### Pressure as a control parameter for the band gap of SrTiN2 (P4/nmm)

For SrTiN2 (P4/nmm), we look for the pressure that gives a band gap of 0.677 eV, accepting a deviation of 0.009 eV. The runs are done with Quantum ESPRESSO at the PBEsol level. No settings other than 0, 5, 10, 15 and 20 GPa can be used for a run.

The first run, at 10 GPa, gives 0.624 eV. The value is below the target. A single run does not show the direction, so we try 5 GPa next and obtain 0.671 eV. That is close enough to the target, and no further run is needed.